Goal: the pressure that brings the lattice parameter a of Ga2In3BN6 (P3m1) to 3.312 Å, within 0.005 Å. Each run is a calculation with PBE in VASP. Runs are possible only at the following settings: 0, 2.5, 5 and 7.5 GPa.

I start at 0 GPa, which gives 3.321 Å. The value so far is too high. Since pressure usually shortens the lattice parameters, the next run moves to 2.5 GPa, which gives 3.298 Å. The search ends without a match. The target of 3.312 Å lies between the results of 0 GPa and 2.5 GPa, which are neighbours among the available settings, yet both fall outside the tolerance. 0 GPa comes closest, at 3.321 Å. Interpolating linearly between the two gives about 1.0 GPa for the target.